For AlSb (zinc blende), the share of Sb replaced by P is sought at which the Young's modulus equals 81.7 GPa to within 2.0 GPa. The runs use PBE in VASP. Calculations can be done at 0, 25, 50, 75 and 100 % and at no other setting.

The first value, obtained at 75 %, is 103.2 GPa. Too high as it stands, the result leaves the direction open, so a second run is made at 50 %, giving 91.2 GPa.

A straight line through the two latest results crosses the target near 30 %. The closest available setting is 25 %, and it yields 81.1 GPa. The result lies close enough to 81.7 GPa, so the search stops after three runs.